Using VASP with PBEsol, several runs were made to find the strain along a shortest lattice vector under uniaxial stress at which TiBr3 (single layer) has a density of states near the Fermi level of 0.486 states/eV per atom, allowing a difference of 0.004 states/eV per atom. Only a fixed set of settings is available for the runs, namely -1.5, -0.75, 0, +0.75 and +1.5 %.

The search starts at −0.75 %, where the result is 0.494 states/eV per atom. So far the value is too high, and one run cannot tell which way to go. The second run, at 0 %, gives 0.515 states/eV per atom. The last step went the wrong way, so the next run is at −1.5 %, on the other side. It gives 0.476 states/eV per atom. The target of 0.486 states/eV per atom lies between the results for −1.5 % and −0.75 %, which are neighbouring settings, but neither result is within the tolerance. The closest is −0.75 %, with 0.494 states/eV per atom. A straight line between the two results reaches the target at about −1.08 %.